### Finding the biaxial strain in the (0001) plane that gives GaIn2P3 (P3m1) a desired minimum direct gap

The question here is at which biaxial strain in the (0001) plane the minimum direct gap of GaIn2P3 (P3m1) reaches 1.207 eV, within 0.020 eV. Calculations with HSE06@PBE in GPAW 26.7.0 are used to answer it. The geometries used here come from an earlier relaxation with PBEsol. Calculations are available only at the following settings: 0, +0.5, +1 and +1.5 %.

The search opens with a run at 0 %, which gives 1.323 eV.
Starting at the limit of the range, the first run gave too high a value. The remaining settings all lie on one side of it. Of these, +1 % comes next. Its run gives 1.238 eV.
From a linear estimate based on the last two runs, the target should be reached near +1.36 %. The closest setting we can use is +1.5 %, and it yields 1.153 eV.
The two neighbouring settings +1 % and +1.5 % bracket the target of 1.207 eV, and neither comes within the tolerance. The nearer result belongs to +1 % and equals 1.238 eV. Drawing a straight line between the two results suggests that the target would be reached at about +1.18 %.